Which of 13 crystals of four elements has an effective hole mass of 0.33 mₑ, within 0.05 mₑ? We calculate the effective hole mass with r2SCAN in VASP 6.6.1, one candidate at a time. The crystal structures had been relaxed with PBE before these calculations. From earlier calculations we already know the minimum direct gap of every candidate. Here they are:

```
candidate    structure  minimum direct gap (eV)
Cs2LaLuS4         C2/m                    2.703
Al2GaP2N         I-4m2                    0.739
Mg3ZnSe2S2      I4/mmm                    1.712
Sr2CaHf2O7        I4mm                    4.445
Mg2Cd3SeS4         R3m                    1.449
SiGeSn2O8         Pmmm                    1.746
MgCdSeS           P3m1                    1.694
Al2GaBN4          P3m1                    3.691
Al2In3Sb3P2       Imm2                    0.468
SrLuGaO4          I4mm                    4.451
La2HfPbO6          R-3                    3.070
LaAl2BiO6           R3                    3.745
ScNbSn2O6         Amm2                    2.776
```

Earlier results tell us something useful here: among crystals of four elements, the effective hole mass is mostly larger when the minimum direct gap is larger. The choice of candidates follows this trend.

First we calculate Al2GaBN4 and obtain 0.66 mₑ. Too high. Next is La2HfPbO6, whose minimum direct gap is smaller, at 3.070 eV. Its result is 0.97 mₑ. With La2HfPbO6, the result moved the wrong way. The rule of thumb does not always hold, so other things besides the minimum direct gap matter. The search continues. We need a lower result, which points to a smaller minimum direct gap. SiGeSn2O8, with 1.746 eV, gives 1.55 mₑ. This goes against the rule of thumb: SiGeSn2O8 takes us further from the target. Clearly the minimum direct gap is not the only factor, and the search goes on. We need a lower result, which points to a smaller minimum direct gap. Al2In3Sb3P2, with 0.468 eV, gives 0.12 mₑ. The last two results, joined by a straight line, point to a minimum direct gap of about 0.656 eV. Among those left, Al2GaP2N is closest at 0.739 eV. It gives 0.31 mₑ. That is close enough to the target of 0.33 mₑ, so the search ends with this crystal after five runs.